Which biaxial strain in the (10-10) plane gives SrGaSiH (P3m1) a mean nearest-neighbour distance of 2.116 Å within 0.001 Å? Runs with rev-vdW-DF2 in VASP answer this. Calculations can be run at -2.4, -1.2, 0, +1.2 and +2.4 % and at no other settings.

At 0 %: 2.113 Å. As stretching a crystal usually moves its atoms apart, a value that is too low points to +1.2 %. That run gives 2.116 Å. That matches 2.116 Å within tolerance, and the search stops here, after two runs.